The question for this part of the work was which of 11 crystals of space group P2/m reaches a lattice parameter b of 3.845 Å, within 0.020 Å. We answered it with PBE+D3(BJ) calculations in GPAW 26.7.0, one candidate after another. Below, each candidate appears with its mean atomic mass, which was available from the outset.

| candidate | mean atomic mass (u) |
|---|---|
| ZrHf2TiTe8 | 126.41 |
| VSnSe4 | 80.92 |
| TaGaSe4 | 94.43 |
| Hf3SnS8 | 75.89 |
| Bi4Te3Se3 | 145.56 |
| TaAlTe4 | 119.72 |
| TaPtTe4 | 147.74 |
| Sb4Te3S3 | 96.60 |
| ZrHfTi2S8 | 51.83 |
| HfNbSe4 | 97.88 |
| NbSnTe2Se2 | 104.13 |

The selection was guided by the trend seen earlier for crystals of space group P2/m, in which a higher mean atomic mass mostly comes with a larger lattice parameter b.

For ZrHfTi2S8, the first candidate, the lattice parameter b turned out to be 3.500 Å. That was lower than wanted, so the search continued with TaGaSe4, which has a higher mean atomic mass at 94.43 u. Its result was 3.529 Å. This is too low, so we turned next to a crystal with a higher mean atomic mass, namely ZrHf2TiTe8, whose mean atomic mass is 126.41 u. It gave 3.831 Å. The search therefore stopped with this crystal as the one being looked for.